The goal is a density of states near the Fermi level of 0.302 states/eV per atom, within 0.030 states/eV per atom, among 11 crystals of three elements. We calculate candidates one by one with WC+SOC in FLEUR. We take the structures from an earlier relaxation with PBE.

The table lists the mean atomic mass of each candidate, which is already known.

```
candidate  structure  mean atomic mass (u)
TaNbMo          P3m1                 123.3
W2MoSi6         C2/m                  70.2
CoNi2Sn6      I4/mmm                  98.7
TaWMo           P3m1                 153.6
CoNi2Ge6      I4/mmm                  68.0
TaVMo           P3m1                 109.3
CuPdSn        I4/mmm                  96.2
NiCuSn        I4/mmm                  80.3
CuAuSn        I4/mmm                 126.4
Mg2ZnPd      Heusler                  55.1
CoNi2Si6      I4/mmm                  38.3
```

Earlier results for crystals of three elements suggest a rule of thumb. If the mean atomic mass is higher, the density of states near the Fermi level is mostly higher as well, and this steers the search.

The first candidate is TaVMo, and its density of states near the Fermi level comes out as 1.089 states/eV per atom. Since the value is too high, we try CoNi2Si6, which has a lower mean atomic mass (38.3 u). It gives 0.165 states/eV per atom. From the last two points, a straight line gave about 48.8 u for the mean atomic mass at the target. Mg2ZnPd, with 55.1 u, was nearest among those left and gave 0.307 states/eV per atom. So this crystal is the one we look for, found after three runs.